We want to find the share of Zn replaced by Hg at which ZnS (zinc blende) has a mean nearest-neighbour distance of 2.44 Å, give or take 0.01 Å. The runs use r2SCAN in VASP. Keep in mind that calculations can be run only at 0, 25, 50, 75 and 100 %, so the answer has to be one of these settings.

At 0 %, the first calculation gives 2.33 Å. Because the first run already sat at the end of the range and came out too low, every remaining setting lies on one side of it. We therefore continued with 25 % and obtained 2.37 Å. A straight line through the last two runs reaches the target at about 69 %. The nearest available setting is 75 %, which gives 2.43 Å. This is within the tolerance, so the search ends here.